The question here is at which strain along [0001] under uniaxial stress the maximum atomic spin moment of YMn6Sn6 (P6/mmm) reaches 2.420 μB, within 0.005 μB. We answer it with PBE calculations in VASP. We were able to run the calculations at -1.2, 0, +1.2 and +2.4 %, and at no other settings.

At 0 %, the starting point, the result is 2.353 μB. This is too low, and a single run does not show which way to go. A second run at +1.2 % gives 2.387 μB. Based on a linear estimate through the last two runs, the target should lie at about +2.4 %. At +2.4 %, the nearest available setting, the result is 2.420 μB. This is within the tolerance of the target, so the search ends here.